### Finding a target Young's modulus among crystals of space group R3m

Goal: a Young's modulus of 49 GPa, within 10 GPa. Candidates: 11 crystals of space group R3m. Method: PBEsol in the unnamed code, one candidate per run.

We already know the mean nearest-neighbour distance of every candidate from earlier calculations. Here they are.

<table>
<tr><th>candidate</th><th>mean nearest-neighbour distance (Å)</th></tr>
<tr><td>MoSiC2</td><td>1.9235</td></tr>
<tr><td>Ga2In5As7</td><td>2.5545</td></tr>
<tr><td>Ga2In5N7</td><td>2.0615</td></tr>
<tr><td>VSiC2</td><td>1.9001</td></tr>
<tr><td>BaSrTi2O6</td><td>2.0564</td></tr>
<tr><td>Al4AsP3</td><td>2.3774</td></tr>
<tr><td>B4AsP3</td><td>1.9634</td></tr>
<tr><td>MgZnSe2</td><td>2.4799</td></tr>
<tr><td>SrTiO3</td><td>2.0632</td></tr>
<tr><td>WSiC2</td><td>1.9260</td></tr>
<tr><td>Ga2In5Sb7</td><td>2.7483</td></tr>
</table>

We use a trend from earlier results. In crystals of space group R3m, the Young's modulus is mostly lower when the mean nearest-neighbour distance is larger.

The first candidate is WSiC2. Its Young's modulus comes out at 296 GPa. The result is above the target. Next: a crystal with a larger mean nearest-neighbour distance, namely Ga2In5Sb7 (2.7483 Å). Result: 55 GPa. This crystal meets the target of 49 GPa. The search ends after two runs.